### Crystals of space group P3m1 that contain sulfur: screening by lattice parameter a

Target: a lattice parameter a of 3.8936 Å ± 0.0100 Å, sought among 10 crystals of space group P3m1 that contain sulfur. Each candidate is a separate WC calculation in SIESTA 5.4.2.

Known values of mean atomic mass for all candidates:

| candidate | mean atomic mass (u) |
|---|---|
| MnHgSeS | 91.6 |
| Cd2SeS | 84.0 |
| Sn2SeS | 87.1 |
| Mg3HgSeS3 | 56.1 |
| MgPb2Se2S | 104.8 |
| MgZnS2 | 38.5 |
| Pb3TeSeS | 143.4 |
| MgCd2Se2S | 73.2 |
| GaCuS2 | 49.3 |
| ZnHgSeS | 94.3 |

The choice was guided by earlier results for crystals of space group P3m1 that contain sulfur: where the mean atomic mass is higher, the lattice parameter a is mostly larger as well.

A first calculation for GaCuS2 returns 3.5464 Å. To bring the value up, a candidate with a higher mean atomic mass is needed. ZnHgSeS, whose mean atomic mass is 94.3 u, gives 4.1072 Å. Draw a straight line through the last two results. It reaches the target near a mean atomic mass of 77.2 u. The closest remaining candidate is MgCd2Se2S (73.2 u), and it gives 3.8972 Å. That matches 3.8936 Å closely enough, so the search stops after three runs.